Calculations with PBEsol, run in VASP 6.6.1, are used to find the strain along [1-100] under uniaxial stress that brings the volume per atom of Al2PN (R3m) to 14.804 Å³, allowing 0.010 Å³ either way. Only certain settings are open to the calculations here, namely -3, -2, -1 and 0 %.

The first run, at 0 %, gives 14.944 Å³. Because stretching a crystal usually gives it more volume, a value that is too high points towards -1 %. Running that setting yields 14.873 Å³.

A straight line through the last two runs reaches the target at about -2.0 %. The nearest available setting is -2 %, which gives 14.809 Å³. The result is within the tolerance, so the search finishes after three runs.